The goal is a crystal with a mean nearest-neighbour distance of 3.52 Å, within 0.04 Å. The candidates are 11 crystals of two elements. We compute them one after another with PBEsol in VASP.

We list the candidates together with their known mean atomic masses.

| candidate | structure | mean atomic mass (u) |
|---|---|---|
| MnO | P4_2/mmc | 35.47 |
| VMn2 | P6_3/mmc | 53.61 |
| TaAg | Cmmm | 144.41 |
| Cr3Ge | P6_3/mmc | 57.15 |
| In2Au | P4/mmm | 142.20 |
| Ni3S2 | R32 | 48.04 |
| Cu2Se | R-3m | 68.69 |
| SbTe | rock salt | 124.68 |
| Co6Pd | P-3m1 | 65.72 |
| SrPb | P4/mmm | 147.41 |
| CaSn3 | Cu3Au type | 99.05 |

Previous results on crystals of two elements indicate that the mean nearest-neighbour distance is mostly larger where the mean atomic mass is higher. The search relies on this trend. The search begins with Co6Pd. Its mean nearest-neighbour distance is 2.43 Å. The result undershoots. A higher mean atomic mass should help, so we take TaAg (144.41 u). It returns 2.72 Å. Since the value is below the target, we try SrPb, with a higher mean atomic mass of 147.41 u. This gives 3.54 Å. With this result inside the tolerance, the search identifies this crystal and stops.